The task: find the biaxial strain in the (001) plane that gives LaYAl2O6 (I-42m) a mean nearest-neighbour distance of 1.993 Å, within 0.001 Å. We use PBEsol in VASP. Only the settings -3.6, -2.4, -1.2 and 0 % are available for a run, and the search stays within them.

Starting at -1.2 %, we find 1.986 Å. So far the value is too low. We know that stretching a crystal usually moves its atoms apart. This points to 0 % as the next setting, and it yields 1.993 Å. This lies within the tolerance, so the search stops after two runs.